# Selecting from films with (0001) faces that contain nitrogen on the basis of surface energy

Among 8 films with (0001) faces that contain nitrogen, the aim is to find one with a surface energy of 0.41 J/m², within 0.09 J/m², by calculating the surface energy with PBEsol in Quantum ESPRESSO 7.5 for one candidate after another. The mean nearest-neighbour distance of each candidate is known from earlier calculations and is listed below.

| candidate | crystal structure | film | mean nearest-neighbour distance (Å) |
|---|---|---|---|
| Sr3CrN3(0001) | P6_3/m | 10.4 Å | 2.09 |
| Ba3GaN3(0001) | P6_3/m | 14.2 Å | 2.23 |
| Si3N4(0001) | P6_3/m | 7.3 Å | 1.68 |
| Ge3N4(0001) | P6_3/m | 4.6 Å | 1.79 |
| Sr3AlN3(0001) | P6_3/m | 13.3 Å | 2.15 |
| Zr3N2(0001) | R-3c | 5.2 Å | 2.09 |
| Sn3N4(0001) | P6_3/m | 5.2 Å | 2.01 |
| Zr3CN(0001) | R-3 | 5.3 Å | 2.11 |

For films with (0001) faces that contain nitrogen, earlier results indicate that the surface energy is mostly lower where the mean nearest-neighbour distance is larger. The search uses this as a guide.

Calculated first, Zr3N2(0001) gives 2.61 J/m². Too high a result calls for a larger mean nearest-neighbour distance, and Ba3GaN3(0001), with 2.23 Å, gives 0.42 J/m². Since this is within the tolerance of the target value, this crystal is the one that was looked for, found after two runs.